At which share of Lu replaced by Hf does the lattice parameter a of LuBi (rock salt) reach 6.1963 Å, to within 0.0040 Å? Calculations with PET-OMat-S in UPET 0.3.1 are used to find out. Only the settings 0, 6.25, 12.5 and 25 % are available for calculation.

We begin at 0 %, which gives 6.2442 Å. With the first setting already at the limit of the range and its result too high, every remaining candidate lies on one side. Next in line is 6.25 %, with a result of 6.2213 Å. A linear estimate from the last two runs puts the target at roughly 13.1 %. We therefore run at 12.5 %, the closest available setting, and obtain 6.1967 Å. Since this is close enough to 6.1963 Å, the search ends at this point.